We want to find which of 15 bismuth-doped crystals has a substitution energy of 1.491 eV, within 0.200 eV. We calculate the substitution energy for one candidate at a time with PET-OMAD-S in UPET 0.3.1. Each candidate's distance to the site's neighbours is known from earlier calculations. The values are as follows.

| candidate | crystal structure | defect | mean distance to neighbours (Å) |
|---|---|---|---|
| AuSb2 | Pa-3 | Bi-doped, cell of 24 atoms | 2.8770 |
| LiOsO3 | R-3c | Bi-doped, cell of 40 atoms | 2.2169 |
| CdTe | P3_121 | Bi-doped, cell of 24 atoms | 2.8296 |
| Ge3Sn3N8 | Imm2 | Bi-doped, cell of 28 atoms | 2.1986 |
| Si2Ge3Sn | P3m1 | Bi-doped, cell of 24 atoms | 2.7394 |
| SiGe4C5 | Cm | Bi-doped, cell of 30 atoms | 2.2718 |
| InSb | zinc blende | Bi-doped, cell of 32 atoms | 2.8824 |
| Sc5Pb3 | P6_3/mcm | Bi-doped, cell of 32 atoms | 3.1755 |
| MgCu4Sn | F-43m | Bi-doped, cell of 24 atoms | 2.9711 |
| Ag3AuPb3Sb | Pmm2 | Bi-doped, cell of 32 atoms | 3.4688 |
| Nb4Al2CN | P-3m1 | Bi-doped, cell of 32 atoms | 2.6352 |
| WN | P6_3mc | Bi-doped, cell of 32 atoms | 2.3906 |
| InSbTe3 | – | Bi-doped, sheet, cell of 20 atoms | 3.1160 |
| Mg2Si2AsP3 | C2 | Bi-doped, cell of 64 atoms | 2.6924 |
| Sn3TeSe2 | P-3m1 | Bi-doped, cell of 24 atoms | 3.0853 |

For bismuth-doped crystals, earlier results link a larger distance to the site's neighbours to a lower substitution energy in most cases, and this guides the choice.

The first candidate is Bi-doped Si2Ge3Sn, and its substitution energy is 0.833 eV. This is below the target, so we pick a crystal with a smaller distance to the site's neighbours next: Bi-doped Nb4Al2CN, with a distance to the site's neighbours of 2.6352 Å. It gives 4.842 eV. We fit a straight line to the last two results and obtain a distance to the site's neighbours of about 2.7223 Å for the target. The closest remaining candidate, Bi-doped Mg2Si2AsP3 with 2.6924 Å, gives 1.302 eV. This matches 1.491 eV within the tolerance, so the search ends here after three runs.